Target: a lattice parameter a of 3.93 Å for GaIn2Se2S2 (P3m1), within 0.01 Å, reached by adjusting the pressure. Method: PBE+D3(BJ), in Quantum ESPRESSO 7.5. Calculations are available only at the following settings: 0, 2, 4 and 8 GPa.

A first calculation at 0 GPa returns 3.99 Å. The present result is too high, and pressure usually shortens the lattice parameters. This points to 4 GPa as the next setting. There the value comes out at 3.87 Å.

A straight line through the last two runs reaches the target at about 2.0 GPa. The nearest available setting is 2 GPa, which gives 3.93 Å. With this the target of 3.93 Å is met within the tolerance, and the search is complete.